Here we search for one setting. What biaxial strain in the (100) plane brings the density of Nb2WMo (P2/m) to 12.110 g/cm³? We accept any result within 0.010 g/cm³. The runs use GPAW 26.7.0 with LDA. We can only run the calculation at a fixed set of settings. These are -3.6, -2.4, -1.2 and 0 %.

We begin with a run at -2.4 %. It returns 12.301 g/cm³. Physics tells us that stretching a crystal usually lowers its density. The value is too high, so we step to -1.2 %. The result is 12.207 g/cm³. A linear estimate gives about 0.0 %. We pick 0 %, the closest available setting. The run gives 12.110 g/cm³. The result lies within the tolerance. The search is over after three runs.